### Finding the share of In replaced by Ga at which In3AsP2 (P4mm) reaches the wanted lattice parameter a

We look for the share of In replaced by Ga at which In3AsP2 (P4mm) has a lattice parameter a of 3.64 Å, within 0.01 Å. All runs use PET-OMAD-S in UPET. Runs are possible only at 0, 33.3, 66.7 and 100 %.

The first result, at 0 %, is 3.91 Å. Result of the first run: too high, at the end of the range of settings. The search therefore continues on the one remaining side, with 33.3 %, which gives 3.83 Å. Still short of the target after a step in the right direction. The next run, at 66.7 %, gives 3.74 Å. Right direction, too short a step. We continue to 100 % and get 3.64 Å. This is close enough to the target, and the search ends after four runs.

Summary of all runs so far, in the order they were made:

\begin{tabular}{lr}
\hline
share replaced (\%) & a (Å) \\
\hline
0 & 3.91 \\
33.3 & 3.83 \\
66.7 & 3.74 \\
100 & 3.64 \\
\hline
\end{tabular}